The target was a volume per atom of 9.49 Å³ for Ga3InB4O12 (R32), with a tolerance of 0.01 Å³, and the setting to find was the biaxial strain in the (0001) plane. All runs used PBE in VASP. The set of settings open to calculation was -2.4, -1.6, -0.8 and 0 %, and nothing else.

I started at 0 %, which gave 9.77 Å³. With the result too high, I used the fact that stretching a crystal usually gives it more volume to pick the side of the next step. -0.8 % gave 9.68 Å³. A linear estimate from the previous two points gave about -2.49 %. I ran the nearest available setting, -2.4 %, which gave 9.49 Å³. That was within the tolerance of the target, so the search stopped there.